The target is a mean nearest-neighbour distance of 2.690 Å for CdSe (wurtzite). A deviation of up to 0.001 Å is acceptable. We change the biaxial strain in the (10-10) plane and calculate with PET-OMat-S in UPET. Only the following settings can be chosen for a run: -1, 0, +1 and +2 %.

The first run is at +2 %. It gives 2.693 Å.

The current value is too high. Here the physics helps, since stretching a crystal usually moves its atoms apart. The next setting is therefore 0 %. It gives 2.687 Å.

A straight line through the two latest points crosses the target at roughly +1.0 %. So we go to +1 %, the nearest setting. This gives 2.690 Å.

That is what we wanted. The target of 2.690 Å is reached within the tolerance, and the search ends after three runs.